For CoAg (WC type), we search for the thickness of a film with (11-20) faces that brings the maximum atomic spin moment to 1.783 μB. A result within 0.001 μB counts as a match. The method is PBEsol, and the program is GPAW 26.7.0. Only the following settings are possible for the runs: 4, 5.3, 6.7 and 8 Å.

At 4 Å, the first run gives 1.914 μB.

The search started at one end of the range, and the result was too high. That leaves only the settings on one side. I chose 5.3 Å for the next run. The result was 1.804 μB.

We moved in the right direction but did not reach the target. So we continue to 6.7 Å. The result is 1.783 μB.

This result is within the tolerance. The search took three runs in total.